# The mean nearest-neighbour distance of SiGe (wurtzite) as a function of biaxial strain in the (10-10) plane: locating the target

This part of the work searches over biaxial strain in the (10-10) plane for SiGe (wurtzite) until its mean nearest-neighbour distance matches 2.3968 Å to within 0.0005 Å, using PBEsol calculations in VASP 6.6.1. Runs are only possible at 0, +0.8, +1.6 and +2.4 %.

The first run, at 0 %, gives 2.3931 Å. So far the result is too low. Since stretching a crystal usually moves its atoms apart, we moved to +0.8 % next, and that gave 2.3965 Å. That result falls inside the tolerance, which completes the search.